We search 17 crystals that contain selenium for a longitudinal speed of sound of 3.580 km/s, with a tolerance of 0.090 km/s, calculating one candidate at a time with SevenNet-l3i5 in SevenNet 0.13.0.

Each candidate is listed below together with its mean atomic mass, which is known in advance.

```
candidate         structure  mean atomic mass (u)
MnSe            zinc blende                    67
Zn2Hg2TeSe2S            R3m                   106
Sc2Ge3Te3Se3           C2/m                    84
Hg5TeSe2S2             Imm2                   135
In2Cu2SeS3               C2                    66
ZnCdHg4Te3Se3            Cm                   133
Rh3Si2Se2              R-3m                    75
ZnCd2Hg3Te3Se3           Cm                   126
Ti2Se2O               P-6m2                    54
Sn3PbSeS3              Imma                    92
Mg2Zn3TeSe4             R3m                    69
AlGa2InSe6               Cm                    76
Ba2Fe4Se3S3            Amm2                    69
ZnCdTeSe               Pmm2                    96
GaInSe2              P4/mmm                    86
MgZnSe2                Cmmm                    62
Hg3TeSe2               Imm2                   148
```

Earlier results for crystals that contain selenium show that those with a higher mean atomic mass mostly have a lower longitudinal speed of sound, and we use this to guide the choice.

The first candidate is Zn2Hg2TeSe2S, whose longitudinal speed of sound comes out at 3.194 km/s. To bring the value up, we pick a crystal with a lower mean atomic mass: Sn3PbSeS3, at 92 u. This gives 3.760 km/s. The last two results, joined by a straight line, point to a mean atomic mass near 96 u. We therefore try ZnCdTeSe (96 u), the nearest remaining candidate, and obtain 3.501 km/s. This crystal meets the requirement, so no further candidates need to be checked.